At which pressure does the lattice parameter c of SiO2 (P6_322) reach 8.6119 Å, within 0.0040 Å? Calculations with MACE-MPA-0 in MACE 0.3.16 answer this. Calculations are available only at 0, 2, 4, 6 and 8 GPa.

At 6 GPa, the first run gives 8.5702 Å.

So far the result is too low, and pressure usually shortens the lattice parameters. The search therefore continues with 4 GPa, giving 8.5923 Å.

The last two runs, joined by a straight line, point to about 2.2 GPa. At 2 GPa, the nearest available setting, the value is 8.6132 Å.

That lies close enough to the target of 8.6119 Å, and the search stops here.